I looked for a band gap of 0.84 eV, within 0.06 eV, among 9 crystals of space group Pm. Each candidate was calculated in turn, using rev-vdW-DF2 in VASP. Here is the mean nearest-neighbour distance of each candidate from earlier calculations.

| candidate | mean nearest-neighbour distance (Å) |
|---|---|
| GeSnSe2S2 | 2.542 |
| WSiSb2O8 | 1.774 |
| GeSeS | 2.483 |
| Zn3SnS4 | 2.325 |
| WMo3Se3S5 | 2.441 |
| NbSn3S8 | 2.528 |
| BiSb3Se5S | 2.812 |
| TaMoSe4 | 2.563 |
| GeSn3Se4 | 2.717 |

The choice follows a trend seen for crystals of space group Pm: where the mean nearest-neighbour distance is larger, the band gap is mostly smaller. I started with Zn3SnS4, which gave 1.60 eV. Too high. Next was TaMoSe4, with a larger mean nearest-neighbour distance of 2.563 Å. The result was 0.00 eV. The last two results, on a straight line, call for a mean nearest-neighbour distance near 2.438 Å. Among the remaining crystals, WMo3Se3S5 is closest with 2.441 Å. Its result was 0.80 eV. That matches 0.84 eV within the tolerance. This is the one. It took three runs.